For Al4In4SbAs7 (Pm), find the biaxial strain in the (001) plane that gives a volume per atom of 26.886 Å³, to within 0.020 Å³. You compute each setting with MACE-MPA-0 in MACE. Only the settings -1, -0.5, 0, +0.5 and +1 % are available for runs.

The search begins at -1 %, which gives 26.781 Å³. So far the result is too low. We know that stretching a crystal usually gives it more volume. This tells us which side to search, and the next run uses -0.5 %, which gives 26.885 Å³. With this result the search is complete.